# Which of the crystals of three elements has the wanted band gap

The search covers 10 crystals of three elements. The goal is a band gap of 0.6 eV, within 0.1 eV. Each candidate is calculated in turn with RPBE in VASP. For each candidate, the mean nearest-neighbour distance is already known from earlier calculations. The values follow.

```
candidate  structure  mean nearest-neighbour distance (Å)
HfTiC2        P4/mmm                                2.263
B2PN            P3m1                                1.709
SnC2O6          C222                                1.459
AlBP2           P3m1                                2.105
AlBAs2          P3m1                                2.218
WMoO4           Cmmm                                1.992
AlBN2           P3m1                                1.658
CaAl9Pt2      P6/mmm                                2.646
Al3As2P        I-4m2                                2.455
W2MoSi6         C222                                2.580
```

Earlier results for crystals of three elements show that a larger mean nearest-neighbour distance mostly goes with a smaller band gap. This guides the choice among the candidates. The first calculation, for HfTiC2, gives 0.0 eV. Since this falls short of the target, the search moves to a smaller mean nearest-neighbour distance. AlBP2 has 2.105 Å and gives 0.6 eV. This is the crystal sought. The search took two runs.